Calculations with GPAW 26.7.0 at the PBE level are employed to determine the biaxial strain in its plane at which the ionisation energy of CdI2 (single layer) equals 6.343 eV within 0.010 eV. In practice this question can only be addressed at -2, -1, 0, +1 and +2 %, since these are the only settings at which runs are possible.

Starting at 0 %, one obtains 6.411 eV. This value is too high, and since a single run cannot show which direction to take, a second run is made at +1 %, giving 6.474 eV. Drawing a straight line through the last two points suggests roughly -1.1 %, so the run is made at the nearest setting, -1 %, which yields 6.338 eV. Since this meets the target of 6.343 eV within the tolerance, the search ended here, having required three runs in all.